To find the pressure that brings the volume per atom of GaN (wurtzite) to 10.752 Å³, within a tolerance of 0.030 Å³, a sequence of PBEsol calculations was run with VASP. In practice this question can only be addressed at 0, 4, 8 and 12 GPa, since these are the only settings at which runs are possible.

Starting at 0 GPa, one obtains 11.359 Å³.

The result so far was too high, and since pressure lowers the volume per atom, the next run used 8 GPa, which gave 10.925 Å³.

The last two results, joined by a straight line, point to a setting of about 11.2 GPa. The nearest one, 12 GPa, gives 10.738 Å³.

This lies within the tolerance, and the search ended there.